The following question is considered: which of 10 crystals of space group R-3 has a maximum atomic spin moment of 2.999 μB, within 0.100 μB? The maximum atomic spin moment is obtained with r2SCAN+rVV10 in VASP 6.6.1, one candidate after another. The volume per atom of each candidate is known from earlier calculations and is listed in the table below.

```
candidate	volume per atom (Å³)
VCl3	22.22
Mn3TeO6	11.96
La2FeBiO6	14.32
Mn3WO6	11.66
NiPSe3	21.42
FeCl3	22.71
CrSiSe3	22.06
MnCl3	22.61
Mn3MoO6	11.42
TiCl3	22.42
```

Among crystals of space group R-3, earlier results indicate that the maximum atomic spin moment is mostly smaller where the volume per atom is larger. The candidates are selected with this in mind.

The search begins with TiCl3, and its maximum atomic spin moment is found to be 0.865 μB. Since the value falls short of the target, a candidate with a smaller volume per atom is chosen, namely La2FeBiO6 (14.32 Å³). The calculation yields 4.087 μB. A crystal with a larger volume per atom is needed because the last value is too high. The choice falls on NiPSe3 (volume per atom 21.42 Å³), which gives 1.290 μB. It is expected, on the evidence of the completed runs and of the search rule, that the wanted crystal has a volume per atom between 14.32 Å³ and 21.42 Å³. No untried candidate is found in this interval, so the search ends here. Of the crystals computed, La2FeBiO6 came closest, with 4.087 μB.